Search over biaxial strain in the (001) plane for the wanted band gap of SiGeSn2O8 (P2/m)

The question for SiGeSn2O8 (P2/m) is at which biaxial strain in the (001) plane its band gap reaches 3.13 eV, within 0.03 eV. We are answering it with HSE06@PBE calculations in GPAW. Before these calculations, we relaxed all structures with PBEsol. Only 0, +1.5, +3 and +4.5 % are open to us as settings for the runs.

We started at 0 % and got 3.30 eV. A value that is too high from the very end of the range narrows things down to one side. Our next run therefore used +3 %, and it returned 2.92 eV. From the last two points, a straight line hits the target at roughly +1.3 %. The closest setting on offer is +1.5 %, with a result of 3.12 eV. This meets the target: +1.5 % gives 3.12 eV, after three runs.